**Searching crystals of two elements for a chosen maximum zone-centre phonon frequency without LO shift**

We look for a crystal among 10 crystals of two elements whose maximum zone-centre phonon frequency without LO shift is 279.57 cm⁻¹, within 20.00 cm⁻¹. The maximum zone-centre phonon frequency without LO shift is calculated with HSE06, using the unnamed code, for one candidate after the other. The table below collects the volume per atom of the candidates, taken from earlier calculations.

| candidate | structure | volume per atom (Å³) |
|---|---|---|
| FeCo | CsCl type | 11.81 |
| Ti3Sn | Cu3Au type | 17.82 |
| TiPd | Pmma | 15.36 |
| PtPb2 | fluorite | 25.47 |
| Mn2B | I4/mcm | 8.35 |
| TaMo7 | P4/mmm | 15.68 |
| TiSi2 | Cmcm | 14.00 |
| Y2O3 | P-3m1 | 13.45 |
| In2Au | antifluorite | 23.83 |
| PtRu3 | Cu3Au type | 13.64 |

The choice of candidate is guided by earlier results for crystals of two elements, in which a larger volume per atom mostly came with a lower maximum zone-centre phonon frequency without LO shift.

The first candidate is In2Au, with a maximum zone-centre phonon frequency without LO shift of 117.00 cm⁻¹.

The value falls short of the target, so we go to a smaller volume per atom. For Ti3Sn (volume per atom 17.82 Å³), the result is 259.06 cm⁻¹.

The linear estimate from the last two results is a volume per atom of about 16.95 Å³. The closest remaining candidate is TaMo7, with 15.68 Å³, and it yields 267.06 cm⁻¹.

With a result this close to 279.57 cm⁻¹, this crystal is the answer, found after three runs.